## LiNbO3 (C2/c): finding the share of Li replaced by Na that gives a chosen refractive index

I looked for the share of Li replaced by Na at which LiNbO3 (C2/c) has a refractive index of 1.982, allowing 0.006 either way, and used r2SCAN in the unnamed code for every run. Runs can be done at 0, 25, 50, 75 and 100 % and at no other setting.

At 100 %, the first run gave 1.905. Starting from the extreme setting gave a result below the target, so there was only one direction left to go. I moved to 50 %, and the result was 1.925. Closer, but not yet there. Going further, to 0 %, gave 1.997. The target is enclosed by the results at 0 % and 50 %, so the next run was at 25 %. That gave 1.969. No setting met the tolerance. The target of 1.982 lies between the results for 0 % and 25 %, which are neighbouring settings, but neither result is close enough. The closer of the two is 25 %, at 1.969. A straight line between the two results reaches the target at about 13 %.

The runs described above appear in the table below, earliest first.

| share replaced (%) | long-wavelength refractive index |
|---|---|
| 100 | 1.905 |
| 50 | 1.925 |
| 0 | 1.997 |
| 25 | 1.969 |